This entry records a search among 10 crystals that contain yttrium for an effective electron mass of 0.467 mₑ, within 0.020 mₑ. I run LDA in Quantum ESPRESSO for one candidate at a time.

Earlier calculations give the following band gap for the candidates:

| candidate | band gap (eV) |
|---|---|
| YTaO4 (P2/c) | 4.0 |
| YInN2 (P3m1) | 0.5 |
| Y2Sc4InN7 (Cm) | 0.4 |
| YScInN3 (C2/m) | 0.9 |
| YCuS2O8 (Amm2) | 2.2 |
| Y2ScGaN4 (R-3m) | 0.5 |
| YGaN2 (R-3m) | 1.4 |
| KYSe2 (R-3m) | 1.6 |
| YAlO3 (cubic perovskite) | 2.8 |
| YGaN2 (P3m1) | 1.1 |

Earlier results for crystals that contain yttrium show that those with a larger band gap mostly have a larger effective electron mass. I use this to guide the choice.

The first candidate is YCuS2O8, and its effective electron mass comes out as 0.562 mₑ. The result is too high. Next is KYSe2, whose band gap is smaller at 1.6 eV, and it gives 0.468 mₑ. This crystal meets the target within the tolerance, and I stopped after two runs.